### Adjusting the biaxial strain in the (0001) plane to set the density of Zr3N (R-3c)

Calculations with PET-OMAD-S in UPET were made to find at which biaxial strain in the (0001) plane the density of Zr3N (R-3c) would come to 6.88 g/cm³, with a tolerance of 0.01 g/cm³. No settings other than -2.25, -1.5, -0.75 and 0 % could be used for the runs.

The search began at 0 %, where the value came out at 6.82 g/cm³.
The value obtained so far was too low. Since stretching a crystal usually lowers its density, the next run used -1.5 %, which gave 6.95 g/cm³.
A straight line through the two most recent runs met the target at roughly -0.69 %. Since -0.75 % was the nearest available setting, it was taken next. It gave 6.88 g/cm³.
It fell within the tolerance, so the search stopped at this point.